The aim is to find the biaxial strain in the (10-10) plane that brings the product of resistivity and mean free path of MoP (WC type) to 11.14 ×10⁻¹⁶ Ω m² within 0.01 ×10⁻¹⁶ Ω m², using PBEsol calculations performed in GPAW. The available runs are restricted to the settings 0, +1.5, +3 and +4.5 %.

Starting at 0 %, the calculation returns 10.97 ×10⁻¹⁶ Ω m². Because the initial run was made at the extreme setting and its value was too low, the search could continue in one direction only. At +3 % the value is 11.14 ×10⁻¹⁶ Ω m². The value is within the tolerance of the target, so the search stops here, after two runs in total.